### Finding the share of Ge replaced by C that gives Si5Ge6Pb (Cm) the wanted Young's modulus

Question for this entry: at which share of Ge replaced by C does the Young's modulus of Si5Ge6Pb (Cm) come to 256.29 GPa (within 10.00 GPa)? I answer it with PET-MAD-S 1.6 runs in UPET. Runs are possible at 33.3, 50, 83.3 and 100 % and at no other setting.

Run 1 at 33.3 %: 137.79 GPa. My starting point was already at the end of the range, and the result there was too low. That leaves only one direction to go, so the next run was 83.3 %, which gave 258.14 GPa. Good enough: the result is within tolerance, and I made two runs in total. Interpolated between the runs, the setting for exactly 256.29 GPa is about 82.5 %.